**Searching crystals of space group P-6m2 for a wanted net spin moment per atom**

I want to find which of 8 crystals of space group P-6m2 has a net spin moment per atom of 0.090 μB, within 0.005 μB. I calculate the net spin moment per atom one candidate at a time with PBE in CP2K 2026.2. I used structures relaxed with PBE+D3(BJ) as input for these calculations.

I list the density of states near the Fermi level of each candidate here, as known from earlier calculations.

| candidate | DOS within 0.2 eV of the Fermi level (states/eV per atom) |
|---|---|
| TiReSe4 | 0.6 |
| ReTeSe | 0.8 |
| VBiTe4 | 0.5 |
| VMoSe4 | 0.2 |
| NbFeS4 | 0.9 |
| NbVSe2S2 | 0.7 |
| VWSe4 | 0.2 |
| TiTeS | 0.7 |

Among crystals of space group P-6m2, a higher density of states near the Fermi level has mostly gone with a smaller net spin moment per atom in earlier results, so I let that guide which candidate to try.

1. The first candidate is TiTeS, and its net spin moment per atom comes out as 0.033 μB.
2. To bring the value up I go to a lower density of states near the Fermi level: VBiTe4 at 0.5 states/eV per atom gives 0.148 μB.
3. Going by a straight line through the last two results, the target lies near a density of states near the Fermi level of 0.6 states/eV per atom. The closest remaining candidate is TiReSe4, at 0.6 states/eV per atom, which gives 0.093 μB.

This crystal meets the target within the tolerance, and I stopped after three runs.